## Minimum optical phonon frequency of CaSi2 (R-3m) versus biaxial strain in the (0001) plane: search for a target value

The aim is to find the biaxial strain in the (0001) plane at which the minimum optical phonon frequency of CaSi2 (R-3m) reaches 164.7 cm⁻¹, within 0.6 cm⁻¹. Calculations with PBEsol in the unnamed plane-wave code are used. The available settings are limited to -2.4, -1.2, 0, +1.2 and +2.4 %.

The first run, at -1.2 %, gives 172.8 cm⁻¹. This lies above the target. To find the direction, a second run is made at -2.4 %, which gives 175.5 cm⁻¹.

Fitting a straight line to the last two runs puts the target near +2.4 %. At +2.4 %, the nearest available setting, the result is 164.3 cm⁻¹. This satisfies the target within tolerance, and the search ends.